## Search over biaxial strain in the (100) plane for a set density of Zn2SiGeN4 (P2_1)

The question is which biaxial strain in the (100) plane brings the density of Zn2SiGeN4 (P2_1) to 5.14 g/cm³, within 0.02 g/cm³. Calculations with PBE in VASP 6.6.1 answer it. Runs are possible only at 0, +1.5, +3 and +4.5 %.

The first run, at 0 %, gives 5.36 g/cm³.

The value so far is too high. It is known that stretching a crystal usually lowers its density. This points to +3 %. The run there gave 5.14 g/cm³.

This matches the target within the tolerance. The search ends here.